To find the biaxial strain in the (0001) plane that gives AlGaIn2O6 (R3) a band gap of 1.938 eV (within 0.020 eV), we ran a series of PBEsol calculations in VASP. Keep in mind that the calculations are available at 0, +0.8, +1.6 and +2.4 % and at no other settings.

Starting at 0 %, we obtain 2.038 eV. Starting from an extreme setting, the first result was too high. Settings on that side are exhausted by definition, so we move inward to +1.6 %. The result there is 1.826 eV. Fitting a straight line to the last two runs gives about +0.75 %. The nearest available setting, +0.8 %, yields 1.937 eV. This is acceptably close to the target of 1.938 eV, so the search is complete.

For reference, every run is collected in the following table in the order it was carried out.

\begin{tabular}{lr}
\hline
strain (\%) & band gap (eV) \\
\hline
0 & 2.038 \\
1.6 & 1.826 \\
0.8 & 1.937 \\
\hline
\end{tabular}